## Target volume per atom of Lu (hcp): scan in biaxial strain in the (0001) plane

At which biaxial strain in the (0001) plane does Lu (hcp) reach a volume per atom of 28.80 Å³, within 0.06 Å³? This is determined by calculations with PBEsol in the unnamed code. The data set contains runs at 0, +1, +2 and +3 % and at no other settings.

Starting value: 27.52 Å³ at 0 %. The current value is too low. Since stretching a crystal usually gives it more volume, the next setting is +2 %, which gives 28.37 Å³.

The last two runs, joined by a straight line, give an estimate of +3.0 %. At +3 %, the nearest setting available, the result is 28.81 Å³. This value meets the target within the tolerance, and the search is finished after three runs.